Which of 12 crystals that contain zinc has a minimum direct gap of 2.06 eV, within 0.09 eV? We calculate the minimum direct gap with r2SCAN+rVV10 in VASP, one candidate at a time.

The mean atomic mass of each candidate is already known and is listed below.

| candidate | structure | mean atomic mass (u) |
|---|---|---|
| CdZnS2 | P-3m1 | 60.48 |
| ZnGeSn2O4 | Pm | 54.93 |
| ZnS | Cmcm | 48.72 |
| Mg3ZnSe4 | Cmmm | 56.77 |
| Mg2ZnGe3O6 | Pm | 35.66 |
| MgZn2O3 | P-3m1 | 33.84 |
| ZnBeS2 | P3m1 | 34.63 |
| MgZnO2 | Pmn2_1 | 30.42 |
| ZnSe | zinc blende | 72.18 |
| LiZnSb | P6_3mc | 64.69 |
| ZnO | rock salt | 40.69 |
| ZnCdO2 | R3m | 52.45 |

Among crystals that contain zinc, a higher mean atomic mass has mostly gone with a smaller minimum direct gap in earlier results. This guides which candidate to try next.

1. Starting with ZnBeS2, we obtain 3.81 eV.
2. Since the result is above the target, the next candidate should have a higher mean atomic mass. We choose CdZnS2 (60.48 u), which gives 1.76 eV.
3. A linear estimate from the last two results places the target near a mean atomic mass of 56.70 u. The nearest remaining candidate is Mg3ZnSe4 (56.77 u), which yields 1.17 eV.
4. This goes against the rule: Mg3ZnSe4 is further from the target, not closer. The mean atomic mass evidently does not decide everything, and the search goes on. Since the result is below the target, the next candidate should have a lower mean atomic mass. We choose ZnO (40.69 u), which gives 2.97 eV.
5. We next take ZnS, whose mean atomic mass of 48.72 u is closest to the linear estimate of 48.82 u from the last two results. It gives 2.65 eV.
6. The result lies above the target, so we pick ZnGeSn2O4, whose mean atomic mass of 54.93 u is higher. Its result is 2.09 eV.

This crystal therefore meets the target of 2.06 eV, and the search is complete.